Calculations with LAK in VASP 6.6.1 determine at which strain along [0001] under uniaxial stress the band gap of SnC (P6_3mc) comes to 1.421 eV within 0.010 eV. A preceding relaxation with PBEsol provides the crystal structures used here. The available settings are limited to -1.2, 0, +1.2 and +2.4 %.

At 0 %, the first calculation yields 1.532 eV.

Since one run alone does not reveal the direction and the value is too high, we try +2.4 % next and obtain 1.299 eV.

A linear estimate from the last two runs places the target near +1.1 %. We run the closest available setting, +1.2 %, and obtain 1.422 eV.

The search therefore ends after three runs, since the result falls within the tolerance.